## Finding the pressure that gives HfSn3O8 (P-42m) the wanted volume per atom

We want the pressure at which HfSn3O8 (P-42m) has a volume per atom of 11.18 Å³, to within 0.02 Å³. To find it we run PBEsol in the unnamed plane-wave code at several settings. Only 0, 2, 4 and 6 GPa are available as settings for a run.

Our first setting is 6 GPa. It gives 10.94 Å³.

Our last value was too low, and since pressure lowers the volume per atom, we know where to look next. The run at 2 GPa gives 11.17 Å³. That meets the target of 11.18 Å³ within the tolerance, so no further runs are needed.